Finding the biaxial strain in the (010) plane that gives LaZn2 (Imma) a chosen strain normal to the plane

Using PBEsol in VASP, we look for the biaxial strain in the (010) plane that brings the strain normal to the plane of LaZn2 (Imma) to 1.262 %, within 0.100 %. The set of allowed settings is limited to -1.5, -0.75, +0.75 and +1.5 %.

A first calculation at -0.75 % yields 0.618 %. We know that a crystal that is stretched in a plane usually gets thinner across it. With the current value too low, this points to -1.5 % as the next setting, which gives 1.228 %. Since this is close enough to 1.262 %, the search is complete.